# Finding the pressure that gives Be4I5Br3 (P1) the volume per atom I want

To find the pressure at which Be4I5Br3 (P1) has a volume per atom of 29.21 Å³ (within 0.20 Å³), I ran a series of PBE+D3(BJ) calculations with VASP 6.6.1. The calculations can only be done at 0, 0.5, 1 and 1.5 GPa, not at values in between.

A first calculation at 1.5 GPa comes out at 27.81 Å³. The value so far is too low, and since pressure lowers the volume per atom, the next setting to try is 0.5 GPa, which gives 29.67 Å³. The target is bracketed by the runs at 0.5 GPa and 1.5 GPa. Trying 1 GPa, which lies between the two, gives 28.63 Å³. Since 0.5 GPa and 1 GPa are neighbours and their results fall on either side of 29.21 Å³, there is no setting left between them to try. Neither is within the tolerance, so the best we can report is 0.5 GPa with 29.67 Å³, along with a linear estimate of about 0.72 GPa for where the target would be reached.